The aim was to find the pressure at which the mean nearest-neighbour distance of Fe (bcc) came to 2.460 Å, within 0.002 Å. The runs used RPBE in VASP. Only a fixed set of settings was available for the simulations: 0, 2, 4, 6 and 8 GPa.

A first calculation at 0 GPa yielded 2.477 Å. The value so far was too high. Since pressure usually brings the atoms closer together, the next run used 4 GPa, which gave 2.460 Å. That was close enough to 2.460 Å, and the search ended after two runs.